## Finding the biaxial strain in the (0001) plane that gives B2PN (P3m1) a chosen strain normal to the plane

Which biaxial strain in the (0001) plane gives B2PN (P3m1) a strain normal to the plane of -0.161 %, within 0.040 %? Runs with GFN1-xTB in tblite settle it. The available settings are -1.5, -0.75, +0.75 and +1.5 %, and no others can be run.

The search starts at -1.5 %, with a result of 0.418 %.

The current value is too high. It is known that a crystal that is stretched in a plane usually gets thinner across it. This points to -0.75 %, and the run there gives 0.206 %.

The last two results, joined by a straight line, hit the target at about +0.55 %. A run at +0.75 %, the nearest setting, gives -0.185 %.

This meets the target of -0.161 % within the tolerance, and the search ends after three runs.